This example searches 9 crystals of space group P-4m2 that contain nitrogen for a density of 4.758 g/cm³, within 0.100 g/cm³. Using UPET with PET-OMat-S, we calculate the candidates one by one.

The mean atomic mass is already known for every candidate and is listed in the table below.

| candidate | mean atomic mass (u) |
|---|---|
| NaVCuN2 | 33.10 |
| Ga2PN | 46.11 |
| ZnSnN2 | 53.03 |
| In6Sb5N | 109.31 |
| Cd2Co3Cu3N2 | 62.03 |
| Al2PN | 24.74 |
| B2PN | 16.65 |
| RbInCuN2 | 58.37 |
| KLiMoN2 | 34.00 |

Since earlier results for crystals of space group P-4m2 that contain nitrogen show that a higher mean atomic mass mostly goes with a higher density, we can use the mean atomic mass to guide the choice.

The search starts with Al2PN, which gives 2.729 g/cm³. That is too low, so the next candidate should have a higher mean atomic mass: ZnSnN2, at 53.03 u. It gives 6.329 g/cm³. Joining the last two results with a straight line points to a mean atomic mass near 40.68 u. The closest remaining candidate is Ga2PN, at 46.11 u, which yields 4.796 g/cm³. This matches the target within the tolerance, so this crystal is the one we were looking for.